The task is to find the share of Ge replaced by C at which the bulk modulus of Ge (diamond) reaches 69.1 GPa, within 6.0 GPa, using GFN1-xTB calculations in tblite 0.8.0. The available settings were limited to 0, 12.5, 50, 75 and 100 %.

At 75 %, the first run yields 291.4 GPa. This is too high, and one run does not show which way to go, so a second run is made at 100 %. It gives 530.1 GPa.

A straight line through the last two runs reaches the target at about 52 %. The nearest available setting is 50 %, which gives 158.8 GPa. Moving in the right direction but falling short, the search continues at 0 %, which gives 69.7 GPa. This is within the tolerance, and the search ends after four runs.